Adjustment of pressure to reach a chosen lattice parameter c for Pd2Ru3Si3Ge2 (Cmmm)

Calculations with r2SCAN+D3(BJ) in the unnamed code serve to establish the pressure at which Pd2Ru3Si3Ge2 (Cmmm) attains a lattice parameter c of 2.9443 Å, within 0.0009 Å. The available runs are restricted to the settings 0, 1.5, 3 and 4.5 GPa.

A first calculation at 0 GPa gives 2.9628 Å.
It is known that pressure usually shortens the lattice parameters. With the present value too high, the appropriate next setting is 1.5 GPa, and it gives 2.9561 Å.
Drawing a straight line through the two most recent results gives about 4.1 GPa for the target. The run at 4.5 GPa, the nearest available setting, gives 2.9446 Å.
The result agrees with the target of 2.9443 Å within the tolerance, so no further run is needed.